Using r2SCAN+D3(BJ) in GPAW 26.7.0, we look for the pressure at which the lattice parameter a of K2SrH2Br2 (P4/mmm) equals 4.521 Å to within 0.020 Å. Keep in mind that calculations are available only at 0, 2, 4 and 8 GPa, so the answer has to be one of these settings.

We start at 0 GPa and obtain 4.661 Å. So far the result is too high. Recall that pressure usually shortens the lattice parameters. Following that, we try 4 GPa next and obtain 4.430 Å.

From the last two runs, a linear estimate gives roughly 2.4 GPa. The closest available choice is 2 GPa, where we find 4.526 Å. That is close enough to the target of 4.521 Å, and the search ends after three runs.